The question is which of 12 crystals that contain tungsten reaches a Debye temperature of 451.0 K within 9.0 K. Each candidate gets its own MACE-MPA-0 calculation in MACE.

For each candidate the table gives the known mean atomic mass.

| candidate | mean atomic mass (u) |
|---|---|
| TaCo8NiW2 (Pmm2) | 90 |
| Co2AgW (P4/mmm) | 102 |
| WSiC2 (R3m) | 59 |
| CoW4P (P4/mcc) | 138 |
| HfWSnC (R3m) | 123 |
| TaCrWN3 (P3m1) | 76 |
| WO3 (ReO3 type) | 58 |
| TaNbWAsP2 (Cm) | 99 |
| TaW2N3 (P-62m) | 98 |
| Nb3W (P4/mmm) | 116 |
| WSiGe (Fmm2) | 95 |
| TaNbW4 (Cmme) | 168 |

Earlier results for crystals that contain tungsten show that those with a higher mean atomic mass mostly have a lower Debye temperature. I use this to guide the choice.

I start with TaCrWN3, which gives 476.2 K. To bring the value down I go to a higher mean atomic mass: TaCo8NiW2 at 90 u gives 479.7 K. With TaCo8NiW2 the value went the wrong way, contrary to the rule of thumb. The mean atomic mass alone does not decide it, and I go on. To bring the value down I go to a higher mean atomic mass: TaNbWAsP2 at 99 u gives 454.1 K. This crystal meets the target within the tolerance, and I stopped after three runs.